Among 15 sheets that contain sulfur, one with an electron affinity of 4.012 eV (within 0.090 eV) is sought. Candidates are calculated one after the other with LDA in SIESTA. Values of band gap known from earlier calculations are listed below for each candidate:

```
candidate          form  band gap (eV)
ScBiS3     single layer            1.9
Ga2SeS         2 layers            1.8
PtSnS4         3 layers            0.7
PtSn2S6    single layer            1.4
Sn4Se5S3   single layer            0.7
Al2SeS     single layer            2.0
Ga3Se2S    single layer            2.3
In2S3      single layer            0.9
ZrHfS4         4 layers            0.7
GaIn2Se2S  single layer            1.9
W2TeS3         2 layers            0.7
TaWS4      single layer            0.0
WMoS4          3 layers            0.9
VReS4      single layer            1.4
Al4Te2SeS  single layer            1.6
```

Since earlier results for sheets that contain sulfur show that a smaller electron affinity is mostly found together with a larger band gap, the candidates were chosen accordingly.

1. Starting with VReS4, a value of 4.493 eV is found.
2. This is too high, so a crystal with a larger band gap is taken next: Ga2SeS, with a band gap of 1.8 eV. It gives 3.884 eV.
3. From a straight line through the two most recent results, a band gap of about 1.7 eV is expected to meet the target. Al4Te2SeS, with 1.6 eV, is nearest among those left and yields 4.065 eV.

The result lies within tolerance, so this is the crystal being searched for.